**Matching the minimum direct gap to a target across crystals that contain cadmium**

The goal is a minimum direct gap of 1.930 eV, to within 0.060 eV, among 9 crystals that contain cadmium. Candidates are calculated one after another with LDA in GPAW 26.7.0. Geometries come from an earlier relaxation with r2SCAN.

The candidates and their known mean atomic mass:

```json
[
  {"candidate": "Be3CdSeS3 (Amm2)", "mean atomic mass (u)": 39.32},
  {"candidate": "CaCdO2 (P4/mmm)", "mean atomic mass (u)": 46.12},
  {"candidate": "Mg3CdSeS3 (Amm2)", "mean atomic mass (u)": 45.06},
  {"candidate": "MgCd3S4 (I-42m)", "mean atomic mass (u)": 61.22},
  {"candidate": "MgCd5S6 (P31m)", "mean atomic mass (u)": 64.89},
  {"candidate": "Cd5Te4Se (I-4)", "mean atomic mass (u)": 115.14},
  {"candidate": "CdTiO3 (Pna2_1)", "mean atomic mass (u)": 41.65},
  {"candidate": "ZnCd3Se4 (Pm)", "mean atomic mass (u)": 89.81},
  {"candidate": "Zn3CdS4 (Pmm2)", "mean atomic mass (u)": 54.60}
]
```

Among crystals that contain cadmium, a higher mean atomic mass has mostly gone with a smaller minimum direct gap in earlier results, and the search uses this.

We start with Zn3CdS4 and obtain 1.467 eV.

Below the target. Next is Be3CdSeS3, whose mean atomic mass is lower at 39.32 u, with a result of 1.898 eV.

This is the crystal that was looked for. Total: two runs.